**Finding the biaxial strain in the (010) plane that gives HfTiSi4 (Amm2) a chosen mean nearest-neighbour distance**

We want to find the biaxial strain in the (010) plane at which HfTiSi4 (Amm2) has a mean nearest-neighbour distance of 2.5347 Å, give or take 0.0010 Å. To get there we run PBE calculations in CP2K. The settings we can run are -3.6, -2.4, -1.2 and 0 %, and those are the only ones available to us.

The first run is at −1.2 %, and it gives 2.5255 Å.

The result is too low. It helps to recall that stretching a crystal usually moves its atoms apart. Following that, we try 0 %, which gives 2.5348 Å. That falls within the tolerance, so we are done.